At which biaxial strain in the (001) plane does the density of GeO2 (Pbcn) reach 6.31 g/cm³, within 0.01 g/cm³? Calculations with rigid-ion Morse in LAMMPS can answer this. Runs were possible at a fixed set of settings only. These were -1.5, -0.75, 0, +0.75 and +1.5 %.

We start at 0 %. The result is 6.20 g/cm³. The search tries -1.5 % next and gets 6.31 g/cm³. The reason for this choice is simple. The value was too low, and stretching a crystal usually lowers its density. That meets the target of 6.31 g/cm³, so the search is over.